Matching a wanted minimum direct gap among crystals of three elements

Among 12 crystals of three elements, one is sought whose minimum direct gap is 0.80 eV, within 0.10 eV. Each candidate is calculated in turn, using LDA in CP2K. The structures used here come from an earlier relaxation with PBEsol. The table below lists the mean atomic mass of each candidate. These values are already known.

<table>
<tr><th>candidate</th><th>structure</th><th>mean atomic mass (u)</th></tr>
<tr><td>Sc3AlN4</td><td>C2/m</td><td>27.2</td></tr>
<tr><td>Al2GaN3</td><td>P6_3mc</td><td>27.6</td></tr>
<tr><td>Sc3AlN4</td><td>P-6m2</td><td>27.2</td></tr>
<tr><td>Si2GeN4</td><td>Pm</td><td>26.4</td></tr>
<tr><td>LaAlO3</td><td>Imma</td><td>42.8</td></tr>
<tr><td>Ga5As2P3</td><td>R3m</td><td>59.1</td></tr>
<tr><td>Mg4ZnO5</td><td>C2/m</td><td>24.3</td></tr>
<tr><td>MgZn2O3</td><td>Imm2</td><td>33.8</td></tr>
<tr><td>LaCu3S3</td><td>R-3</td><td>60.8</td></tr>
<tr><td>MgCr2O4</td><td>I4_1/amd</td><td>27.5</td></tr>
<tr><td>Mg2Zn3O5</td><td>I-4m2</td><td>32.5</td></tr>
<tr><td>Mg2TiO4</td><td>spinel</td><td>22.9</td></tr>
</table>

Among crystals of three elements, the mean atomic mass and the minimum direct gap mostly move in opposite directions. So a higher mean atomic mass points to a smaller minimum direct gap. This guides the next choice.

The search starts with Sc3AlN4 (P-6m2). It gives 1.56 eV. The value is too high. So the search moves to a higher mean atomic mass. The next candidate is MgZn2O3 (33.8 u), which gives 1.33 eV. Since this is too high, Ga5As2P3 is chosen next. Its mean atomic mass, 59.1 u, is higher. It gives 0.87 eV. This is the crystal that was looked for. The search ends here.